# The electron affinity of films with (100) faces: a search for a given value

The question was which of 14 films with (100) faces had an electron affinity of 4.337 eV, within 0.080 eV. The electron affinity was calculated for one candidate at a time with PBEsol in SIESTA. The structures used here had previously been relaxed with r2SCAN. The band gap of each candidate was already known from earlier calculations and is listed below.

```json
[
  {"candidate": "Lu4S5O(100)", "crystal structure": "C2", "film": "19.6 Å", "band gap (eV)": 2.305},
  {"candidate": "Sc3Al2N5(100)", "crystal structure": "C2/m", "film": "8.8 Å", "band gap (eV)": 0.900},
  {"candidate": "CdBiS2Br(100)", "crystal structure": "C2/m", "film": "6.6 Å", "band gap (eV)": 0.807},
  {"candidate": "NaNiO2(100)", "crystal structure": "C2/m", "film": "5.0 Å", "band gap (eV)": 0.208},
  {"candidate": "Li2GePbS4(100)", "crystal structure": "I-42m", "film": "13.0 Å", "band gap (eV)": 1.911},
  {"candidate": "Sc2GeTe4(100)", "crystal structure": "I-4m2", "film": "5.8 Å", "band gap (eV)": 0.753},
  {"candidate": "Cu2GeSe3(100)", "crystal structure": "Imm2", "film": "4.0 Å", "band gap (eV)": 0.806},
  {"candidate": "Mg5ZnO6(100)", "crystal structure": "C2/m", "film": "6.3 Å", "band gap (eV)": 3.306},
  {"candidate": "Al2Ga3Sb5(100)", "crystal structure": "Imm2", "film": "4.3 Å", "band gap (eV)": 1.239},
  {"candidate": "HfNbNO3(100)", "crystal structure": "P2_1", "film": "5.0 Å", "band gap (eV)": 2.279},
  {"candidate": "Sc2O3(100)", "crystal structure": "C2/m", "film": "5.6 Å", "band gap (eV)": 3.795},
  {"candidate": "CO2(100)", "crystal structure": "P4_12_12", "film": "6.0 Å", "band gap (eV)": 4.651},
  {"candidate": "BaZrS3(100)", "crystal structure": "Pnma", "film": "7.1 Å", "band gap (eV)": 1.551},
  {"candidate": "Ca3H2I4(100)", "crystal structure": "I4/mmm", "film": "4.5 Å", "band gap (eV)": 2.509}
]
```

Earlier results for films with (100) faces showed that those with a larger band gap mostly had a smaller electron affinity, and this guided the choice of candidates.

The first candidate was Ca3H2I4(100), whose electron affinity came out as 3.472 eV. The result was too low. A candidate with a smaller band gap was therefore chosen, BaZrS3(100) at 1.551 eV, and it gave 4.320 eV. This was the crystal that had been sought, and the search ended there.